# Matching a wanted maximum zone-centre phonon frequency without LO shift across crystals of space group R-3m that contain lead

Among 11 crystals of space group R-3m that contain lead, we look for one with a maximum zone-centre phonon frequency without LO shift of 262.12 cm⁻¹, to within 10.00 cm⁻¹. Candidates are calculated one after another with SevenNet-l3i5 in SevenNet 0.13.0.

Table: bulk modulus for each candidate, taken from earlier calculations.

\begin{tabular}{lr}
\hline
candidate & bulk modulus (GPa) \\
\hline
CaPbF4 & 69.16 \\
Li4Mg2SnPb & 34.93 \\
Fe3SnPb & 89.75 \\
Cs2Pb3Bi & 24.41 \\
Li4In2SnPb & 30.07 \\
CdPbSe2 & 58.33 \\
SrPbF4 & 66.16 \\
Rb2Pb3Bi & 24.79 \\
Li4Cd2SnPb & 31.29 \\
Ni3SnPbS2 & 58.76 \\
BaPbF4 & 61.98 \\
\hline
\end{tabular}

Guide for the search: in earlier results for crystals of space group R-3m that contain lead, a higher bulk modulus mostly came with a higher maximum zone-centre phonon frequency without LO shift.

Starting with CaPbF4, the maximum zone-centre phonon frequency without LO shift comes out as 308.84 cm⁻¹.

Too high, so we move to a lower bulk modulus. For Ni3SnPbS2, with 58.76 GPa, the result is 369.86 cm⁻¹.

The rule of thumb fails for Ni3SnPbS2, whose result moved away from the target. The bulk modulus is therefore not the only thing that counts. Since the result is above the target, we turn to a crystal with a lower bulk modulus, namely Li4Mg2SnPb (34.93 GPa). It gives 293.74 cm⁻¹.

Linear estimate for the bulk modulus: about 25.03 GPa. The nearest remaining candidate, Rb2Pb3Bi at 24.79 GPa, gives 64.29 cm⁻¹.

Joining the last two results by a straight line gives a bulk modulus of about 33.53 GPa. Among those left, Li4Cd2SnPb, at 31.29 GPa, is nearest. Its result is 259.61 cm⁻¹.

This crystal is the one sought, and the search ends.